## Finding the biaxial strain in the (010) plane that gives TiAl4Mo (Amm2) a chosen volume per atom

Our question: at what biaxial strain in the (010) plane does the volume per atom of TiAl4Mo (Amm2) reach 15.652 Å³, within 0.020 Å³? We answer it with PET-OMat-S calculations in UPET 0.3.1. The answer must come from the settings we can actually run. Those are -2, -1, 0, +1 and +2 %, and only those.

We start at 0 %. The result is 15.534 Å³. Physics tells us that stretching a crystal usually gives it more volume. The value is too low, so we step to +1 %. The result is 15.640 Å³. That is within the tolerance, so the search ends.